The target is a band gap of 2.949 eV (within 0.010 eV) for Mg2SeS (P3m1). Calculations with PBEsol in SIESTA 5.4.2 locate the required pressure. Runs are available at 0, 1, 2 and 4 GPa and at no intermediate values.

Initially, at 0 GPa, the value is 2.768 eV. Starting from the outermost setting produced a result that was too low. This leaves one side of the range, and 2 GPa is tried next, giving 2.946 eV. This meets the target: at 2 GPa, the value is 2.946 eV, after two runs.